Matching a set effective hole mass within a group of crystals of four elements

Among 11 crystals of four elements, one with an effective hole mass of 1.800 mₑ (tolerance 0.090 mₑ) is sought. Each candidate is calculated in turn with PBE in VASP. Known band gaps of the candidates, from earlier calculations:

```
candidate	structure	band gap (eV)
HfTi2Sn3O9	P4mm	0.9
Na3LiNb4O12	R3	4.0
Sr3HfSn2O9	P4/mmm	1.6
Si2SnCO8	P3	2.6
Zn4CdTe4S	Imm2	0.9
KZr2BiO6	Amm2	3.4
Ga4TeSeS2	Pm	1.0
Li16Sb2N8O	R-3	2.4
AlGaIn2O6	P-6m2	1.6
B4SbAs2P	Pmm2	0.7
Si2GeSnS8	P3	0.7
```

Guide: for crystals of four elements, earlier results show a larger effective hole mass mostly where the band gap is larger.

The first run, for B4SbAs2P, gives 0.263 mₑ. The result is too low. Si2SnCO8, with the larger band gap of 2.6 eV, follows and gives 2.439 mₑ. Too high, hence Sr3HfSn2O9, with band gap 1.6 eV, which is smaller. It gives 1.764 mₑ. This matches 1.800 mₑ within the tolerance, so this crystal is the one looked for.